# The substitution energy of point defects in crystals that contain manganese and the search for a wanted value

This section follows a search among 8 point defects in crystals that contain manganese for a substitution energy of 6.33 eV, within 0.06 eV, in which the candidates are calculated one at a time with PBE in GPAW 26.7.0. As a starting point, the following table lists the distance to the site's neighbours for each candidate, as known from earlier calculations.

| candidate | crystal structure | defect | mean distance to neighbours (Å) |
|---|---|---|---|
| Mn2As | P4/nmm | Bi-doped, cell of 24 atoms | 2.74 |
| TiMnO3 | R-3 | Sb-doped, cell of 40 atoms | 2.14 |
| MnS | rock salt | As-doped, cell of 32 atoms | 2.57 |
| Mn2CrO6 | – | Fe-doped, sheet, cell of 36 atoms | 1.91 |
| MnSe | R-3m | Sb-doped, cell of 28 atoms | 2.85 |
| MnCr2S4 | spinel | In-doped, cell of 28 atoms | 2.49 |
| Sc2MnSe4 | I4_1/amd | Sb-doped, cell of 28 atoms | 2.73 |
| MnBi2Te4 | – | Al-doped, sheet, cell of 28 atoms | 2.92 |

Earlier results for point defects in crystals that contain manganese show that those with a larger distance to the site's neighbours mostly have a lower substitution energy. This guides the choice among the candidates.

We begin with Sb-doped MnSe, for which the calculation gives 1.61 eV. The value is below the target, and the next candidate is therefore Sb-doped TiMnO3, whose distance to the site's neighbours of 2.14 Å is smaller. Its result is 6.29 eV. That agrees with 6.33 eV within the tolerance, so this crystal is the one we were looking for.